Target: a mean nearest-neighbour distance of 2.05 Å, within 0.03 Å, among 16 crystals that contain hafnium. Candidates are computed in turn with LDA in GPAW.

Already known for all candidates is the mean atomic mass:

| candidate | structure | mean atomic mass (u) |
|---|---|---|
| Hf3SnSe8 | C2/m | 107 |
| HfCo2Si2 | I4/mmm | 71 |
| Y4ZrHfSi2O14 | Cm | 41 |
| HfMoN2 | P4/mmm | 76 |
| Hf3Co3Si2Ge | P-6 | 93 |
| HfGeO4 | P2_1/m | 53 |
| HfSiC2 | P3m1 | 58 |
| Hf3TiO8 | I-42m | 59 |
| HfTaSi | Fmmm | 129 |
| HfTiB2 | P4/mmm | 62 |
| ZrHfN2 | P-6m2 | 74 |
| HfSiC2 | P6_3mc | 58 |
| ZrHf3Se8 | C2/m | 105 |
| Hf2PC | R-3m | 100 |
| ZrHfPb2O6 | P4mm | 78 |
| HfMoN2 | P-6m2 | 76 |

For crystals that contain hafnium, earlier results suggest that the mean nearest-neighbour distance is mostly larger where the mean atomic mass is higher, so the choice follows the mean atomic mass. The first candidate, HfTiB2, gives 2.31 Å. To come down, the next choice is Y4ZrHfSi2O14, whose mean atomic mass of 41 u is lower. It gives 1.84 Å. A straight line through the last two results puts the target at a mean atomic mass of about 50 u. Of those left, HfGeO4 comes nearest (53 u) and gives 1.86 Å. To go up, the next choice is Hf3TiO8, whose mean atomic mass of 59 u is higher. It gives 1.96 Å. Search closed without a match. The results so far and the search rule place the wanted crystal at a mean atomic mass between 59 u and 62 u, but none of the untried candidates falls in that range. The closest result was that of Hf3TiO8, at 1.96 Å.